Screening crystals of three elements for a target volume per atom

Objective: one of 10 crystals of three elements with a volume per atom of 9.4 Å³, to within 0.5 Å³. Method: r2SCAN in the unnamed code, one candidate per run.

The mean atomic mass of each candidate is known beforehand and listed below.

| candidate | structure | mean atomic mass (u) |
|---|---|---|
| BaAg2As2 | I4/mmm | 100.58 |
| PdPtSi2 | Pmc2_1 | 89.42 |
| LuRu2Si2 | I4/mmm | 86.66 |
| Ti7CN6 | R-3m | 30.79 |
| ZnGeN2 | P3m1 | 41.51 |
| SrGeF6 | Fm-3m | 34.28 |
| Pd4TeSe7 | R3 | 92.17 |
| Ce3HfO8 | C2/m | 60.57 |
| GaIrO4 | I4_1md | 54.32 |
| MgZn2Se3 | P3m1 | 65.33 |

For crystals of three elements, a larger volume per atom is mostly found together with a higher mean atomic mass, according to earlier results. Candidates are chosen accordingly. The first candidate, Ce3HfO8, gives a volume per atom of 12.7 Å³. The next candidate, ZnGeN2, has a lower mean atomic mass of 41.51 u, chosen because the last result was too high. Its result is 11.5 Å³. Since the result is too high, the next candidate has a lower mean atomic mass. Ti7CN6, with 30.79 u, gives 9.6 Å³. This is the crystal that was sought, and the search ends.